We're searching for the biaxial strain in the (100) plane that gives TiSi3O8 (Cmmm) a minimum direct gap of 3.28 eV, plus or minus 0.01 eV, by running r2SCANh in VASP at several settings. One thing to keep in mind: the structures were relaxed beforehand with a different method, PBEsol. The set of possible runs is limited to -2.4, -1.6, -0.8 and 0 %.

So first we try 0 %. That gives 3.20 eV.

So the opening run was at the edge of the range, and it gave too low a value. There is no room to go further out, which means every remaining candidate is on one side. We take -0.8 % next and get 3.28 eV.

So the result falls within the tolerance, and the search is finished after two runs.